Finding the strain along [010] under uniaxial stress that gives Cu3Sn (Pmmn) a chosen transverse strain

In this example we want to find the strain along [010] under uniaxial stress at which the transverse strain of Cu3Sn (Pmmn) comes to -0.4 %, within 0.1 %. We answer this with calculations using r2SCAN in VASP 6.6.1. Only -2.4, -1.2, +1.2 and +2.4 % are available as settings for the runs, and any answer must be chosen from among them.

To get started, we calculate at -1.2 % and obtain 0.5 %. Because the current value is too high, we need to push it the other way. Here a basic physical fact helps: a crystal that is stretched in one direction usually shrinks across it. Following it, we choose +2.4 % and obtain -0.8 %. A straight line through the last two runs reaches the target at about +1.3 %. The nearest setting available is +1.2 %, and it gives -0.4 %. The result lies within the tolerance, which means the search is finished. Reaching -0.4 % took three runs.

It helps to see the runs side by side, so the table that follows collects them in the order we ran them.

```
strain (%)	transverse strain (%)
-1.2	0.5
2.4	-0.8
1.2	-0.4
```